At which biaxial strain in the (001) plane does CuBSe2 (I-42d) reach a mean nearest-neighbour distance of 2.1731 Å, within 0.0005 Å? PET-MAD-S 1.6 calculations in UPET answer this. The available settings are 0, +0.5, +1 and +1.5 %, and no others.

A first run at 0 % yields 2.1635 Å. Value too low. Since stretching a crystal usually moves its atoms apart, next: +1 %, giving 2.1697 Å.

Drawing a straight line through the last two results gives roughly +1.55 %. The closest setting, +1.5 %, yields 2.1729 Å. The target of 2.1731 Å is met within the tolerance, and the search stops here.

The table below gathers these runs in sequence.

| strain (%) | mean nearest-neighbour distance (Å) |
|---|---|
| 0 | 2.1635 |
| 1 | 2.1697 |
| 1.5 | 2.1729 |